The task: find the pressure at which La4Ni3O8 (I4/mmm) has a lattice parameter c of 25.175 Å, to within 0.030 Å. We compute with PET-OMAD-S in UPET. The set of possible settings consists of 0, 2, 4, 6 and 8 GPa and nothing in between.

The search begins at 0 GPa, which gives 25.411 Å. We know that pressure usually shortens the lattice parameters. With the current value too high, this points to 2 GPa, which yields 25.272 Å. Through the last two results, a straight line hits the target near 3.4 GPa. At 4 GPa, the nearest setting we can use, we get 25.159 Å. This matches the target 25.175 Å within the tolerance, so no further run is needed. The search uses three runs.

The following table collects the runs in the sequence in which they are carried out.

```
pressure (GPa)   c (Å)
0               25.411
2               25.272
4               25.159
```